Goal: which of 8 crystals with the fcc structure has a Drude plasma energy of 6.04 eV, within 0.20 eV? Drude plasma energy calculated one candidate at a time, with PBE in Elk. Crystal structures: relaxed with PBEsol first. The values here were calculated on those. The table lists the Fermi velocity for each candidate. These values come from earlier calculations.

```
candidate	mean Fermi velocity (×10⁵ m/s)
Au	13.50
Y	3.69
Zr	5.08
Hf	4.80
Ag	14.24
Rh	6.24
Ir	7.97
Li	7.97
```

For crystals with the fcc structure, a higher Fermi velocity mostly goes with a higher Drude plasma energy. That is from earlier results. We use it to pick the next candidate.

1. Started with Ir. Got 10.74 eV.
2. Over target, so lower Fermi velocity next. Candidate Hf, Fermi velocity 4.80 ×10⁵ m/s. Result: 6.57 eV.
3. Too high. Next comes Y, whose Fermi velocity is lower at 3.69 ×10⁵ m/s. Its result is 4.40 eV.

Search stopped. The results so far and the search rule say the wanted crystal should have a Fermi velocity between 3.69 ×10⁵ m/s and 4.80 ×10⁵ m/s. No untried candidate falls in that range. Closest result: Hf, with 6.57 eV.